We ask at which thickness of a film with (11-20) faces the surface energy of CoNiPd (P3m1) reaches 2.171 J/m², within 0.005 J/m², and answer with PBEsol calculations in VASP. Runs are available at 3.9, 5.2, 6.5 and 7.8 Å and at no other setting.

The search begins at 6.5 Å, which gives 2.158 J/m². The first value falls below the target, and a single run leaves the direction open. A run at 3.9 Å gives 2.236 J/m². The target lies between the results at 3.9 Å and 6.5 Å, so we run at 5.2 Å, between them. It gives 2.172 J/m². The result lies within the tolerance, which ends the search after three runs.